**Finding the biaxial strain in the (010) plane that gives Si15Ge (Amm2) a chosen mean nearest-neighbour distance**

This section looks for the biaxial strain in the (010) plane at which Si15Ge (Amm2) has a mean nearest-neighbour distance of 2.366 Å. A deviation of 0.001 Å is allowed. The calculations use PBEsol in GPAW 26.7.0. The set of possible settings is 0, +0.5, +1 and +1.5 %, and no others can be run.

At 0 %, the first run gives 2.356 Å.

So far the result is too low. Since stretching a crystal usually moves its atoms apart, the next setting should be +1 %. The run with +1 % gives 2.363 Å.

The last two runs define a straight line. This line reaches the target at roughly +1.43 %. The run at the nearest setting, +1.5 %, gives 2.367 Å.

This result is within the tolerance of the target. The search ends here.